**Determination of the biaxial strain in the (001) plane that gave In2TeS (Fmmm) the wanted density**

The task was to find the biaxial strain in the (001) plane at which the density of In2TeS (Fmmm) reached 5.424 g/cm³, within 0.007 g/cm³. This was determined with r2SCAN calculations in VASP 6.6.1. The calculations could be set up at -1, -0.5, 0, +0.5 and +1 % and at no other settings.

The search started at -0.5 %, which gave 5.388 g/cm³.

It was known that stretching a crystal usually lowers its density. As the current value was too low, the search moved to -1 %, which gave 5.424 g/cm³. This was within the tolerance, and the search ended after two runs.